# Search among crystals that contain lead for a specified minimum direct gap

A crystal with a minimum direct gap of 0.572 eV, within 0.090 eV, was searched for among 16 crystals that contain lead. To this end, the minimum direct gap was computed with CP2K, using LDA, for one candidate at a time. All calculations were performed on geometries previously relaxed with PBEsol. The mean atomic mass of each candidate, which is already known, is listed in the following table.

```
candidate,mean atomic mass (u)
Ge2Pb3Te5 (R-3m),140.5
ZnHgPb2S4 (Cm),101.1
Ti2SnPbO6 (P4/mmm),51.8
MgGe2PbN4 (Cm),54.1
PbSbAsO6 (P312),55.5
Pb5TeSe4 (R-3m),147.9
PbH2O2 (Cm),48.2
Pb5TeSeS3 (R3m),133.9
TiSnPb2O6 (P2_1/c),67.7
Cd4Pb4SeS7 (Cm),98.9
Al2PbS4 (Cccm),55.6
Zn5PbS6 (P3m1),60.5
Hg6Pb2Te6SeS (R3m),155.9
Pb2OF2 (P4_2/nmc),93.7
Pb7Te2S5 (C2/m),133.3
Pb3SeS2 (P31m),127.4
```

Earlier results for crystals that contain lead show that those with a higher mean atomic mass mostly have a smaller minimum direct gap. This trend was used to guide the choice of candidates.

Initially, Al2PbS4 was calculated, and its minimum direct gap was found to be 2.413 eV.

This result is too high, so a crystal with a higher mean atomic mass was chosen next: Ge2Pb3Te5, whose mean atomic mass is 140.5 u. It gave 0.551 eV.

Agreement within the tolerance was thereby obtained, and the search among the crystals was ended after two runs.